# Looking through crystals of three elements for a target value of band gap

Goal: among 11 crystals of three elements, find one with a band gap of 2.355 eV (tolerance 0.100 eV). Each candidate is calculated separately in CP2K at the LDA level.

Earlier calculations give the formation energy of each candidate:

```
candidate  structure  formation energy (eV/atom)
Al6AsP5         Pmm2                       −0.61
Ni3Sn2Sb2       C2/m                       −0.14
Zn5TeSe4       I-4m2                       −0.62
Si5PbC6         P3m1                        0.16
Mg6SnP          Amm2                       −0.05
YSbO4       I4_1/amd                       −2.38
ZnNiAg         P-62m                        0.09
SiPbAs2          R3m                        0.12
Mg2Cd3O5        Imm2                       −1.72
Ag3SnP7       P2_1/m                       −0.09
GaHO2           Pnnm                       −1.90
```

Guide for the choice: in earlier results for crystals of three elements, a higher formation energy mostly comes with a smaller band gap. First candidate: Al6AsP5, with a band gap of 1.253 eV. To bring the value up, Mg2Cd3O5 is chosen (formation energy −1.72 eV/atom, lower). Result: 0.401 eV. For Mg2Cd3O5 the value went the wrong way. The formation energy alone does not decide the outcome. To bring the value up, YSbO4 is chosen (formation energy −2.38 eV/atom, lower). Result: 2.409 eV. Match found. The search ends with this crystal.